The target is a density of 7.612 g/cm³ for HfBrN (Pmmn), to within 0.050 g/cm³. Runs with PET-OMat-S+D3(BJ) in UPET at different values of the pressure are used to locate it. The available settings for this search are 0, 2, 4, 6 and 8 GPa, so the answer has to be taken from these alone.

At 0 GPa, the starting point, the result is 7.206 g/cm³. With the value too low, the choice of the next setting follows from the fact that pressure raises the density. Accordingly, 4 GPa is tried next, and it yields 7.856 g/cm³. A straight line through the last two runs reaches the target at about 2.5 GPa. The nearest available setting is 2 GPa, which gives 7.588 g/cm³. Since this matches the target of 7.612 g/cm³ within the tolerance, no further runs are needed.